For BaSnP2O8 (C2/m), the strain along [001] under uniaxial stress is sought at which its minimum direct gap comes to 3.98 eV, within 0.01 eV, by means of PBEsol calculations performed with the unnamed plane-wave code. Calculations are available only at 0, +0.8, +1.6 and +2.4 %, so the answer can be given only in terms of these settings.

A first calculation at 0 % gives a value of 4.04 eV.

The opening run used a setting at the limit of the range, and its value turned out to be too high. This left only one side of the range open, so the search moved on to +1.6 %, where the value was 3.98 eV.

The result is thus within the tolerance, which concludes the search after two runs.